Exercise: setting the mean nearest-neighbour distance of ScGaN2 (R-3m) by changing the biaxial strain in the (0001) plane

At which biaxial strain in the (0001) plane does the mean nearest-neighbour distance of ScGaN2 (R-3m) reach 2.1673 Å, within 0.0010 Å? We answer this with PBEsol calculations in the unnamed code. Keep in mind that runs exist for -1, -0.5, 0, +0.5 and +1 % only.

Our first run is at 0 %. The result is 2.1613 Å. At this point the result is too low, and stretching a crystal usually moves its atoms apart. The search therefore continues with +0.5 %, which yields 2.1674 Å.

We are within the tolerance now, so the search stops here after two runs. For exactly 2.1673 Å, interpolating between the runs gives a setting of about +0.492 %.